### Strain along [1-100] under uniaxial stress as a handle on the minimum direct gap of SnS2 (R-3m)

Which strain along [1-100] under uniaxial stress gives SnS2 (R-3m) a minimum direct gap of 3.09 eV, within 0.01 eV? Calculations with PBEsol0 in the unnamed code will tell us. Just so it's clear where the structures come from, they had been relaxed with r2SCAN+D3(BJ) beforehand, not with the method used for these values. Before guessing, remember that the setting can only be 0, +1.5, +3 and +4.5 %, because those are the runs we are able to do.

Starting with +4.5 %, the result is 2.97 eV. Look at where we started: an end of the range, and the value was already too low. Only one direction is left, so we go to +3 %, which gives 3.06 eV.

The last step helped, but only partly, so we push on to +1.5 % and get 3.09 eV. Close enough to 3.09 eV, and the search ends after three runs.